For 8 crystals of space group Pmm2 that contain silver, the formation energy is calculated successively with PBE in CP2K 2026.2 until one is found with a value of -0.09 eV/atom, within 0.01 eV/atom. The table below lists the mean nearest-neighbour distance of every candidate, taken from earlier calculations.

```
candidate       mean nearest-neighbour distance (Å)
Nb4Zn2Al6AgSi3                                2.648
AgIrWMo                                       2.770
Ag5AuSn2                                      2.974
TiAgIrMo                                      2.773
Nb4ZnAl6Ag2Si3                                2.649
Nb4Al6Ag3Si3                                  2.656
TaAgIrMo                                      2.798
NbAgIrMo                                      2.813
```

The choice of candidates rests on earlier findings for crystals of space group Pmm2 that contain silver, according to which their mean nearest-neighbour distances and formation energies mostly increase together.

1. The first calculation concerns Nb4Zn2Al6AgSi3 and yields a formation energy of -0.26 eV/atom.
2. The value lies below the target. The next candidate is therefore AgIrWMo, with a larger mean nearest-neighbour distance of 2.770 Å, and its calculation yields 0.22 eV/atom.
3. According to a straight line through the two most recent results, the target corresponds to a mean nearest-neighbour distance of about 2.691 Å. The candidate closest to this value is Nb4Al6Ag3Si3, with 2.656 Å, and it produces -0.21 eV/atom.

Taken together with the guiding rule, the results place the mean nearest-neighbour distance of the desired crystal between 2.656 Å and 2.770 Å, in keeping with the target of -0.09 eV/atom. No candidate yet to be examined has a mean nearest-neighbour distance in this range, and the search therefore concluded without a result. Of the crystals computed, Nb4Al6Ag3Si3 came closest, with -0.21 eV/atom.